For KCaCO3F (P-6m2), the biaxial strain in the (0001) plane is changed until the density is 2.70 g/cm³, within 0.01 g/cm³. All runs are done with r2SCAN in VASP 6.6.1. Only the values -2, -1, 0, +1 and +2 % can be sampled in the calculations.

A first run at 0 % yields 2.62 g/cm³. The value so far is too low. We know that stretching a crystal usually lowers its density. The next run therefore used -1 %. It gave 2.66 g/cm³. A linear estimate from the last two runs puts the target near -2.0 %. The closest setting is -2 %. It gives 2.71 g/cm³. The result is within the tolerance, so the search stops. In total we made three runs.